Target: a change in volume per atom of 1.544 %, within 0.100 %. Candidates: 9 gold-doped crystals. Method: HSE06 in the unnamed code, one candidate per run.

Earlier calculations give the distance to the site's neighbours of each candidate:

\begin{tabular}{lrrr}
\hline
candidate & crystal structure & defect & mean distance to neighbours (Å) \\
\hline
AlPd & CsCl type & Au-doped, cell of 32 atoms & 2.694 \\
In2Ag & I4/mcm & Au-doped, cell of 24 atoms & 2.939 \\
CuSn & NiAs type & Au-doped, cell of 32 atoms & 2.761 \\
In & I4/mmm & Au-doped, cell of 32 atoms & 3.251 \\
Sn2Pb4Te5Se & P3m1 & Au-doped, cell of 36 atoms & 3.120 \\
ZnO & wurtzite & Au-doped, cell of 36 atoms & 2.220 \\
ZnCdSi2As4 & I-4 & Au-doped, cell of 64 atoms & 2.539 \\
Ag2HgSiTe2Se2 & C2 & Au-doped, cell of 32 atoms & 2.699 \\
AlCuPt2 & P4/mmm & Au-doped, cell of 32 atoms & 2.763 \\
\hline
\end{tabular}

Among gold-doped crystals, a larger distance to the site's neighbours has mostly gone with a smaller change in volume per atom in earlier results. The search uses this as a guide.

First, Au-doped AlPd is calculated. Result: 0.719 %.

This is too low, so the next candidate has a smaller distance to the site's neighbours: Au-doped ZnCdSi2As4, with 2.539 Å. It gives 0.233 %.

With Au-doped ZnCdSi2As4, the value moved away from the target instead of toward it. The distance to the site's neighbours is only a rough guide. The search proceeds. Since the value is below the target, the search moves to a smaller distance to the site's neighbours. Au-doped ZnO, at 2.220 Å, yields 1.563 %.

This crystal is the one sought, and the search stops after three runs.